Target: a lattice parameter c of 16.7363 Å for LiNbSe3 (R-3c), within 0.0200 Å. The setting varied is pressure, and each run uses vdW-DF-cx in SIESTA. Runs can be performed only at 0, 1, 2 and 4 GPa.

At 4 GPa, the first result is 16.2570 Å. With the result too low and given that pressure usually shortens the lattice parameters, the search moves to 2 GPa: 16.4901 Å. By a linear estimate the target lies at about -0.1 GPa. The nearest setting is 0 GPa, and it returns 16.7469 Å. That is close enough to 16.7363 Å, and the search finishes here.